This section follows a search for the biaxial strain in the (001) plane that brings the volume per atom of Al2Ga3InN6 (Cm) to 11.51 Å³, with a tolerance of 0.03 Å³, based on PET-OMAD-S runs in UPET 0.3.1. Runs are available at -1, 0, +1 and +2 % and at no other settings, which means the setting in question can only be one of these.

At 0 %, the first value obtained is 11.69 Å³. It is known that stretching a crystal usually gives it more volume. With the current value too high, this pointed the search toward -1 %, and the run there gave 11.52 Å³. The result is within the tolerance of the target, which concludes the search.